### Finding a crystal with a target refractive index among crystals that contain oxygen

The question here is which of 9 crystals that contain oxygen has a refractive index of 1.41, within 0.02. The refractive index was calculated with PBEsol in VASP 6.6.1, for one candidate at a time.

From earlier calculations, the band gap of each candidate is known. We list these values here.

```
candidate                  band gap (eV)
BaTi2PbO6 (I4mm)                   1.907
NbPb2BiO6 (Amm2)                   1.539
KMg2BO3F2 (R32)                    4.412
ZnSiO3 (Pnma)                      3.726
SiPbO3 (cubic perovskite)          1.558
Sr3CaO4 (Pm-3m)                    3.174
Ca2AlSbO6 (Fm-3m)                  2.685
HfSi2GeO8 (P-1)                    2.716
LaScAl2O6 (P-3m1)                  3.537
```

Among crystals that contain oxygen, a larger band gap mostly goes with a lower refractive index, according to earlier results. This guides which candidate to try next.

Starting with ZnSiO3, we obtain a refractive index of 2.02.

This is too high, so the next candidate should have a larger band gap. We chose KMg2BO3F2, with a band gap of 4.412 eV, which gives 1.42.

With this result, the crystal is identified after two runs.